Question: what strain along [010] under uniaxial stress gives SrSnO3 (Imma) a minimum direct gap of 4.00 eV, within 0.01 eV? Runs at several settings with evGW0@r2SCAN in VASP 6.6.1 answer it. The crystal structures were relaxed beforehand with HSE06, a different method from the one used for these values. Only the following settings can be run: 0, +1.2, +2.4 and +3.6 %.

Run 1 is at 0 %. It gives 4.09 eV. First run: extreme setting, value too high. Only the settings on one side remain, so +1.2 % comes next. Result: 4.00 eV. The result falls within the tolerance. No further runs are needed.